The target was an elastic constant C33 of 187.0 GPa, within 6.0 GPa, among 9 crystals that contain oxygen. Calculations used rVV10 in VASP 6.6.1, one candidate at a time. For reference, the candidates' volumes per atom from earlier calculations were as follows.

\begin{tabular}{lrr}
\hline
candidate & structure & volume per atom (Å³) \\
\hline
MgH2O2 & P-3m1 & 8.11 \\
NiH2O2 & P-3m1 & 7.84 \\
TiSnPb2O6 & P4mm & 14.48 \\
GeO & P4/nmm & 15.02 \\
MgSnO2 & P4mm & 18.00 \\
ZnSnO2 & P4mm & 17.35 \\
HfO2 & I4\_1/amd & 14.32 \\
GePbO2 & P4/nmm & 17.91 \\
FeH2O2 & P-3m1 & 8.34 \\
\hline
\end{tabular}

The choice of candidates followed a trend seen in earlier results for crystals that contain oxygen: where the volume per atom was larger, the elastic constant C33 was mostly lower.

Candidate 1, HfO2, gave an elastic constant C33 of 218.2 GPa. Too high. A larger volume per atom was sought, and GeO, at 15.02 Å³, gave 39.9 GPa. A straight line through the two latest results set the target near a volume per atom of 14.44 Å³, so TiSnPb2O6, at 14.48 Å³, was calculated next. It gave 50.6 GPa. Across three runs, the closest result was 218.2 GPa, obtained for HfO2. The search rule and these results indicated that the wanted crystal should have a volume per atom between 14.32 Å³ and 14.48 Å³. None of the untried candidates fell between these values, so the search ended without a match.